## Search over the strain along [010] under uniaxial stress for a target band gap of BC2N (Pmm2)

For BC2N (Pmm2), the strain along [010] under uniaxial stress giving a band gap of 1.726 eV (within 0.005 eV) is determined by a series of LDA runs in SIESTA. Calculations are available for 0, +1.5, +3 and +4.5 % only.

Starting at 0 %, a value of 1.736 eV is obtained. A value that is too high was obtained in the first run, which used the extreme setting. Only one side is therefore left, and +1.5 % is run next, giving 1.724 eV. The target is thus met within the tolerance after two runs.